From a set of 15 crystals that contain barium, a crystal with a band gap of 1.241 eV is sought, with a tolerance of 0.200 eV. The band gap is computed for one candidate at a time using HSE06@PBE in GPAW. All calculations were performed on structures that had been relaxed beforehand with LDA. Each candidate is listed below together with its mean atomic mass, which is already known.

<table>
<tr><th>candidate</th><th>structure</th><th>mean atomic mass (u)</th></tr>
<tr><td>BaZr2PbO6</td><td>Amm2</td><td>62</td></tr>
<tr><td>BaCaPt3O8</td><td>R3m</td><td>69</td></tr>
<tr><td>BaZr2PbO6</td><td>Pmm2</td><td>62</td></tr>
<tr><td>Ba4HfSnO8</td><td>C2/m</td><td>70</td></tr>
<tr><td>Ba2InSbSe5</td><td>Cmc2_1</td><td>101</td></tr>
<tr><td>BaClF</td><td>P4/nmm</td><td>64</td></tr>
<tr><td>Ba2SrCaSn4O12</td><td>I4/mmm</td><td>53</td></tr>
<tr><td>BaCaZr2O6</td><td>Amm2</td><td>46</td></tr>
<tr><td>Ba3Sn2As4</td><td>P2_1/c</td><td>105</td></tr>
<tr><td>Ba3W2O9</td><td>R-3c</td><td>66</td></tr>
<tr><td>Ba2PCl</td><td>R-3m</td><td>85</td></tr>
<tr><td>BaSnS2</td><td>P2_1/c</td><td>80</td></tr>
<tr><td>BaSrHfSnO6</td><td>P4/mmm</td><td>62</td></tr>
<tr><td>Ba4Zr3HfO12</td><td>Im-3m</td><td>60</td></tr>
<tr><td>Ba2SnO4</td><td>I4/mmm</td><td>65</td></tr>
</table>

For crystals that contain barium, previous results indicate that the band gap is mostly smaller where the mean atomic mass is higher. The next candidate is chosen on this basis. Starting with BaSnS2, the result obtained is 2.333 eV. The target has been exceeded, which calls for a higher mean atomic mass. The next candidate is Ba2PCl, with 85 u, and the result is 1.698 eV. The value lies above the target. The search therefore moves to Ba2InSbSe5, whose mean atomic mass of 101 u is higher, and obtains 1.359 eV. This is the crystal that was sought, and the search concludes here.